The goal is to find, among 10 crystals that contain magnesium, one with a formation energy of -1.2167 eV/atom ± 0.0800 eV/atom. Each candidate is calculated with PBE in VASP 6.6.1.

Known values of mean nearest-neighbour distance from earlier calculations are collected here for all candidates.

| candidate | structure | mean nearest-neighbour distance (Å) |
|---|---|---|
| MgNb2Se6 | P4_2/mnm | 2.548 |
| MgSnPb3Te2Se3 | Cm | 2.921 |
| Mg2Bi | P6/mmm | 3.110 |
| Mg2ZnCu3 | R-3m | 2.644 |
| MgZnHg2Te2Se2 | Pmm2 | 2.661 |
| Mg4TeSeS2 | P3m1 | 2.535 |
| CaMgO2 | Imma | 2.252 |
| MgIn | P4/mmm | 3.189 |
| MgZn3CdO5 | R3m | 2.010 |
| KMgNbWO6 | F-43m | 2.140 |

Earlier results for crystals that contain magnesium show that those with a larger mean nearest-neighbour distance mostly have a higher formation energy. This guides the choice of the next candidate.

For MgNb2Se6, the first candidate, the calculated formation energy is -0.6536 eV/atom. Too high. The next candidate, CaMgO2, has a smaller mean nearest-neighbour distance of 2.252 Å and gives -2.7250 eV/atom. The last two results, on a straight line, reach the target at a mean nearest-neighbour distance of about 2.468 Å. We take Mg4TeSeS2 (2.535 Å), the nearest remaining, and get -1.2075 eV/atom. The search therefore ends here, with this crystal as the one sought.